Using PBEsol in Quantum ESPRESSO, I searched for the thickness of a hydrogen-capped film with (111) faces that brings the band gap of C (diamond) to 2.578 eV, within 0.020 eV. The geometries were relaxed with PBE in a separate step before I ran these calculations. The available settings are 4.1, 10.3, 16.5 and 22.7 Å. No runs are possible between or beyond these values.

At 16.5 Å, the first run gave 2.641 eV. The result lies above the target, but one run says nothing about the direction, so I added a run at 10.3 Å. That gave 2.816 eV. This took the value further from the target. I went the other way, to 22.7 Å, and got 2.587 eV. Since this lies within the tolerance, no further runs were needed. The search took three runs in total.